## The share of As replaced by P needed for a chosen lattice parameter a in ZnInAsTe (R3m)

The question is at which share of As replaced by P the lattice parameter a of ZnInAsTe (R3m) reaches 7.398 Å, within 0.007 Å. We answer it with PBEsol calculations in the unnamed code. Any run has to use one of 0, 33.3, 66.7 and 100 %. Settings in between are not available.

The first calculation is at 100 %, and it gives 7.299 Å. The first run used a setting at the end of the range. Its result was too low. Only settings on one side remain. The next run uses 33.3 %. It gives 7.397 Å. The result matches 7.398 Å within the tolerance, which ends the search after two runs.